## Screening crystals of three elements for a target minimum direct gap

The question is which of 12 crystals of three elements has a minimum direct gap of 1.192 eV, within 0.100 eV. The minimum direct gap is calculated with r2SCAN+rVV10 in VASP 6.6.1, one candidate after the other.

The table lists the volume per atom of each candidate from earlier calculations.

```
candidate         volume per atom (Å³)
MoSnS4 (P-6m2)                   20.17
AlBiO3 (P3m1)                    13.08
Hf2Se3S (P3m1)                   24.45
HfPtSe4 (P-3m1)                  23.57
ScGaN2 (R3m)                     12.92
GeSnTe2 (Cm)                     29.64
Y2Ge2Te5 (P-3m1)                 30.99
Mg3ZnO4 (Cmmm)                    9.31
WMoSe4 (C2/m)                    20.74
YGaO3 (Pnma)                     10.94
SnPbO3 (P4mm)                    13.65
AlSiTe (R-3m)                    27.15
```

In earlier results for crystals of three elements, the volume per atom and the minimum direct gap mostly move in opposite directions. A larger volume per atom points to a smaller minimum direct gap. This guides the search. First candidate: WMoSe4. Result: 1.432 eV. The result is above the target. Next is HfPtSe4, whose volume per atom is larger, at 23.57 Å³. It gives 1.182 eV. This crystal is the match. The search took two runs.